This section determines the biaxial strain in the (10-10) plane that gives La2SeO2 (P-3m1) a minimum direct gap of 2.35 eV, within 0.01 eV, from PBEsol calculations in FLEUR. The available settings are limited to -0.5, 0, +0.5 and +1 %.

A first run at 0 % gives a value of 2.47 eV. This is too high, and a single run does not show which way to go, so we add a run at +0.5 %. It gives 2.41 eV. A straight line through the last two runs reaches the target at about +1.00 %. The nearest available setting is +1 %, which gives 2.35 eV. The search therefore ends after three runs, since the result falls within the tolerance.